The question here is at which shear strain between [0001] and [1-100] the minimum direct gap of SiC (R3m) reaches 2.66 eV, within 0.01 eV. We answer it with LDA calculations in Quantum ESPRESSO. Runs can only be done at the following settings: 0, +1.2, +2.4 and +3.6 %.

Starting at 0 %, we get 2.78 eV. With the first run at one end of the range and its value too high, the remaining choices all lie on one side. Running +1.2 % gives 2.74 eV. A linear estimate from the last two runs gives about +3.6 %. The nearest setting we can use is +3.6 %, and it gives 2.65 eV. That lands within the tolerance, so we are done after three runs.